The aim is a mean nearest-neighbour distance of 2.5220 Å for WGe (P2_13), within 0.0006 Å. The thickness of a film with (001) faces required is searched for with r2SCAN in the unnamed code. Calculations are available for 5, 7.5, 10 and 12.5 Å only.

Starting at 12.5 Å, a value of 2.5116 Å is obtained.

The first run was made at the extreme setting and gave a value that is too low, so only settings on one side remain. The next run, at 7.5 Å, gives 2.5239 Å.

The target lies between the results at 7.5 Å and 12.5 Å, so 10 Å, which lies between them, is tried next. It gives 2.5223 Å.

The target of 2.5220 Å is met within the tolerance, and the search is stopped.